**MnFeCo2Ni2Pt2 (P4/mmm): locating the biaxial strain in the (001) plane that yields a chosen density**

The aim is to find the biaxial strain in the (001) plane that brings the density of MnFeCo2Ni2Pt2 (P4/mmm) to 11.972 g/cm³, within a tolerance of 0.010 g/cm³. The calculations are carried out with PBE in the unnamed code. Calculations could be carried out only at the following settings: -1.2, 0, +1.2 and +2.4 %.

The first run, at +1.2 %, gave 12.050 g/cm³. It is known that stretching a crystal usually lowers its density. As the present value is too high, the search moved to +2.4 %, which gave 11.966 g/cm³. This result falls within the accepted tolerance around the target of 11.972 g/cm³. No further setting was tested. Exactly 11.972 g/cm³ would correspond to approximately +2.31 %, by interpolation between the runs.